Finding the biaxial strain in the (001) plane that gives TiCo (CsCl type) a chosen in-plane stress

For TiCo (CsCl type), the in-plane stress depends on the biaxial strain in the (001) plane. The search seeks an in-plane stress of -3.568 GPa, within 0.300 GPa. The calculations use GPAW with WC. Calculations are available only at -3, -1.5, +1.5 and +3 %.

The search starts at +1.5 %. This gives 3.278 GPa. So far the value was too high. The search moved to -3 % because more stretching needs more tensile stress. This run gave -3.450 GPa. The result lies within the tolerance. No further runs were needed.